For Sc2CO (R-3m), the aim is to find the biaxial strain in the (0001) plane at which the density becomes 3.959 g/cm³, within 0.007 g/cm³. This was done with r2SCAN, using VASP. I should say that runs are possible at -0.8, 0, +0.8 and +1.6 % and at nothing in between.

The first setting tried was -0.8 %, and it gave 4.112 g/cm³. The value so far is too high. Since stretching a crystal usually lowers its density, the next setting belongs on the side that corrects this, so I tried +0.8 %, which gives 4.011 g/cm³. A linear estimate from the last two runs gives about +1.62 %. The next run was therefore at +1.6 %, the nearest available setting, with a result of 3.962 g/cm³. This result is close enough to 3.959 g/cm³, so no further runs are needed. The search took three runs in total.